CsGeI2Br (Pmmm): setting the volume per atom by biaxial strain in the (001) plane

We look for the biaxial strain in the (001) plane that brings the volume per atom of CsGeI2Br (Pmmm) to 37.8 Å³ (tolerance 0.1 Å³), calculating with PBEsol in GPAW. Runs are restricted to -1, 0, +1 and +2 %, and no other settings can be requested.

Starting at 0 %, the result is 37.4 Å³.

So far the result is too low. It is known that stretching a crystal usually gives it more volume, so +2 % is the next setting to try. It gives 38.5 Å³.

The last two runs, joined by a straight line, point to about +0.7 %. The closest setting we can use is +1 %, giving 38.0 Å³.

No setting reaches the target. 0 % and +1 % are neighbouring settings whose results bracket 37.8 Å³, but neither lies within the tolerance. The closer one is +1 %, with 38.0 Å³. A straight line between the two results reaches the target at about +0.7 %.

All runs from this page are collected below in the order they were carried out.

```
strain (%)  volume per atom (Å³)
0                           37.4
2                           38.5
1                           38.0
```